Finding the share of Se replaced by N that gives ScSe (rock salt) a target bulk modulus

We search for the share of Se replaced by N that brings the bulk modulus of ScSe (rock salt) to 103.46 GPa within 3.00 GPa, using PET-OMAD-S in UPET. Runs are available at 0, 25, 75 and 100 % and at no other setting.

The first run, at 0 %, gives 95.59 GPa. With the first run at an end setting already too low, the search continues in the one direction left open. It tries 75 % and obtains 165.14 GPa. The target lies between the results at 0 % and 75 %, so we run at 25 %, between them. It gives 103.21 GPa. This is within the tolerance, so the search ends.